Calculations with MACE-MPA-0, done in MACE, are used to find the share of Al replaced by B at which the volume per atom of AlN (wurtzite) comes to 5.956 Å³, within a tolerance of 0.200 Å³. For reference, the available settings are 0, 12.5, 50, 75 and 100 %, and no others.

A first run is made at 0 %. The result is 10.677 Å³.

A value above the target at the outermost setting leaves settings on one side only. The next, 50 %, yields 8.071 Å³.

From the last two runs, a linear estimate gives roughly 91 %. The next run is at 100 %, the nearest available setting, with a result of 5.852 Å³.

This falls within the tolerance, so the search is complete.